**Finding the biaxial strain in its plane that gives RhO2 (single layer) the wanted film height**

Task: find the biaxial strain in its plane at which the film height of RhO2 (single layer) reaches 1.804 Å, within 0.007 Å. We answer this with PBEsol calculations in VASP. Pick the setting from this list: -2, -1, 0, +1 and +2 %. Other values cannot be run.

We start at 0 %. The result is 1.836 Å.

The result is above the target. To find the direction, we run at -2 %. This gives 1.908 Å.

A straight line through the last two runs reaches the target at about +0.9 %. The nearest available setting is +1 %. It gives 1.800 Å.

The result is within the tolerance. The search is done.